Which of 14 crystals of two elements has a volume per atom of 21.0 Å³, within 0.5 Å³? We calculate the volume per atom with PET-OMAD-S in UPET, one candidate at a time.

The mean atomic mass of every candidate is already known:

```
candidate    structure  mean atomic mass (u)
Li13Ge5          P-3m1                    25
Al3Pb       Cu3Au type                    72
Si3N4           P6_3/m                    20
LiO              P-6m2                    11
YAl2       cubic Laves                    48
BeO          rock salt                    13
OsSb2             Pnnm                   145
Si5Ge3            P3m1                    45
Al2W              Cmmm                    79
CaP3              C2/m                    33
CuSn         NiAs type                    91
Al4Ag3          I4/mmm                    62
AlNi         CsCl type                    43
TaAl4             C2/m                    58
```

Among crystals of two elements, earlier results show that a higher mean atomic mass mostly goes with a larger volume per atom. This guides the choice.

The first candidate is Al4Ag3, with a volume per atom of 16.3 Å³.

That is too low, so the next candidate has a higher mean atomic mass: CuSn, at 91 u. It gives 18.2 Å³.

From a straight line through the last two points, the target falls at a mean atomic mass of about 134 u. We take OsSb2 (145 u), the nearest one left, and get 21.2 Å³.

That is within the tolerance, so this crystal is the one sought. The search stops here.